Finding a target maximum atomic spin moment among crystals of three elements

Search among 10 crystals of three elements for a maximum atomic spin moment of 1.572 μB, tolerance 0.070 μB. Each candidate run separately with BLYP in VASP. Relaxation was done separately, with PBEsol. Known from earlier runs: the density of states near the Fermi level of each candidate. See the table.

```
candidate          DOS within 0.2 eV of the Fermi level (states/eV per atom)
LaMn2Si2 (I4/mmm)                                                      0.621
CaMnSn (P4/nmm)                                                        0.863
Fe3Cu3Sb2 (P-4m2)                                                      0.766
VPbO2 (R-3m)                                                           0.993
Co2NiCu (Cm)                                                           1.069
VSnO2 (R-3m)                                                           0.966
NbZn2Fe (P4/mmm)                                                       0.558
Fe4CoPt5 (P4/mmm)                                                      0.741
Mn2PdPt (Pmmm)                                                         0.585
LaMnSi2 (Cmcm)                                                         0.460
```

Among crystals of three elements, earlier results link a higher density of states near the Fermi level to a smaller maximum atomic spin moment in most cases. The choice follows this.

Run 1 is Fe4CoPt5. Its maximum atomic spin moment comes out at 2.802 μB.

The value is too high. With a higher density of states near the Fermi level of 1.069 states/eV per atom, Co2NiCu is next and gives 1.593 μB.

This crystal is the one we wanted. Search done after two runs.